VASP 6.6.1 calculations with HSE06 guide the search. The target is a minimum direct gap of 1.387 eV for Sc2GeSe4 (single layer), within 0.020 eV. We vary the biaxial strain in its plane. The geometries are those relaxed with r2SCAN+rVV10, not with the method used for the values. Our data set gives results at -1.5, -0.75, 0, +0.75 and +1.5 % only.

The first run, at 0 %, gives 1.214 eV. Too low. To find the direction we need a second point. At +1.5 % the result is 1.039 eV.

The linear estimate from the last two runs is about −1.48 %. The nearest setting we can use is −1.5 %. The result is 1.382 eV. This is close enough. We end the search here.